Matching a chosen minimum direct gap within crystals that contain zinc

This search goes through 17 crystals that contain zinc one at a time, calculating the minimum direct gap with PBEsol in VASP 6.6.1, until one reaches 1.9 eV within 0.1 eV. Before these calculations, all structures were relaxed with PBE. Known values of mean atomic mass for all candidates:

| candidate | structure | mean atomic mass (u) |
|---|---|---|
| MgZn5Sn2Te8 | P3m1 | 100.6 |
| Ba2ZnMoO6 | Fm-3m | 53.2 |
| Zn2Al3GaO8 | Cm | 29.2 |
| Mg2ZnCdS4 | Cm | 44.3 |
| MgZnGe2O6 | R3 | 33.1 |
| MgZn5Hg2Te8 | P3m1 | 110.8 |
| ZnBe3Te2S2 | R3m | 51.5 |
| MgZnO2 | P3m1 | 30.4 |
| ZnCd2SnO4 | Pmm2 | 59.1 |
| Zn3As2O8 | C2/c | 36.5 |
| Zn2GeO4 | I-42m | 38.2 |
| MgZn2O3 | P3m1 | 33.8 |
| CdZnS2 | P3m1 | 60.5 |
| MgZnSi2O6 | R3 | 24.2 |
| Mg4ZnO5 | R-3m | 24.3 |
| Zn2GeSnN4 | Pc | 47.3 |
| ZnCd2Se3 | I-4m2 | 87.9 |

The choice is steered by earlier results for crystals that contain zinc, in which mean atomic mass and minimum direct gap mostly move in opposite directions, a higher mean atomic mass going with a smaller minimum direct gap.

Starting with MgZn5Hg2Te8: 0.2 eV. Below target, hence a candidate with a lower mean atomic mass: CdZnS2, with 60.5 u, giving 1.2 eV. The last two results, joined by a straight line, point to a mean atomic mass of about 25.3 u. Running Mg4ZnO5 (24.3 u), the nearest remaining, gives 3.1 eV. On a straight line through the last two results, the target would lie at a mean atomic mass of roughly 47.2 u. Among the remaining candidates Zn2GeSnN4 comes closest, with 47.3 u. It gives 0.7 eV. Linear estimate from the last two results: a mean atomic mass of about 35.8 u. The closest remaining candidate is Zn3As2O8, at 36.5 u, which gives 2.2 eV. A straight line through the last two results puts the target at a mean atomic mass of about 38.7 u. Of those left, Zn2GeO4 (38.2 u) is nearest, and it gives 2.0 eV. That is the one. Six runs in all.